Finding the biaxial strain in the (0001) plane that gives NaInS2 (R-3m) a chosen mean nearest-neighbour distance

The target is a mean nearest-neighbour distance of 2.6807 Å for NaInS2 (R-3m), within 0.0020 Å, and the variable to adjust is the biaxial strain in the (0001) plane. Each run was a calculation with PET-OMat-S+D3(BJ) in UPET. Because the available runs cover just -1.2, 0, +1.2 and +2.4 %, the question can only be answered to the resolution of these settings.

Starting at 0 % gives a value of 2.6934 Å.
It is known that stretching a crystal usually moves its atoms apart. As the result up to this point was too high, this pointed towards -1.2 %, which gave 2.6803 Å.
The result is within the tolerance of the target, so the search finished after two runs.
If the runs are interpolated, a value of exactly 2.6807 Å would occur at roughly -1.16 %.